The minimum direct gap of S (P3_221) is to reach 2.464 eV, within 0.009 eV, by choice of the biaxial strain in the (0001) plane. Runs use r2SCAN+D3(BJ) in VASP. No settings other than -0.75, 0, +0.75 and +1.5 % are available for runs.

At 0 % the result is 2.402 eV. The result lies below the target, and a single run gives no direction. The run at +1.5 % gives 2.487 eV. A straight line through the last two runs reaches the target at about +1.09 %. The nearest available setting, +0.75 %, gives 2.444 eV. Between the neighbouring settings +0.75 % and +1.5 % the result passes 2.464 eV without either coming within the tolerance. The nearest result is 2.444 eV, for +0.75 %. A straight line between the two gives the target at about +1.10 %.

The table below gives every run in order of execution.

\begin{tabular}{lr}
\hline
strain (\%) & minimum direct gap (eV) \\
\hline
0 & 2.402 \\
1.5 & 2.487 \\
0.75 & 2.444 \\
\hline
\end{tabular}